The aim is to find the biaxial strain in the (001) plane at which AlCl3 (C2/m) has an effective hole mass of 1.630 mₑ, to within 0.007 mₑ. Calculations use PBE+D3 in CP2K 2026.2. Calculations can be done at -2.4, -1.2, 0, +1.2 and +2.4 % only.

The search begins at 0 %, which gives 1.589 mₑ.

The value is too low, and the direction is not yet known. A run at +1.2 % gives 1.633 mₑ.

This is within the tolerance, so the search ends.

By interpolation, a value of exactly 1.630 mₑ corresponds to about +1.12 %.